Which of 8 crystals of space group I-42d that contain tellurium has a shear modulus of 16.7 GPa, within 0.6 GPa? The shear modulus is calculated with PET-MAD-S 1.6 in UPET, one candidate at a time.

Values of the formation energy for all candidates come from earlier calculations and are shown here.

```
candidate  formation energy (eV/atom)
AgInTe2                         -0.38
Cu2TeS                          -0.20
GaAgTe2                         -0.35
GaCuTe2                         -0.36
ScCuTe2                         -0.76
NaAlTe2                         -0.85
TlCuTe2                         -0.20
Ga2GeTe                         -0.25
```

For crystals of space group I-42d that contain tellurium, earlier results indicate that the formation energy and the shear modulus tend to rise together: a higher formation energy mostly means a higher shear modulus. The choice of candidates follows this.

The search starts with Ga2GeTe, which gives a shear modulus of 29.5 GPa. With the value too high, a candidate with a lower formation energy follows. ScCuTe2, whose formation energy is -0.76 eV/atom, gives 7.2 GPa. The result lies below the target. The next candidate therefore has a higher formation energy: AgInTe2, at -0.38 eV/atom, which gives 10.8 GPa. This is below the target, and GaAgTe2 is chosen next for its higher formation energy of -0.35 eV/atom. It yields 16.7 GPa. With a value of 16.7 GPa, GaAgTe2 meets the target of 16.7 GPa, after four runs in total.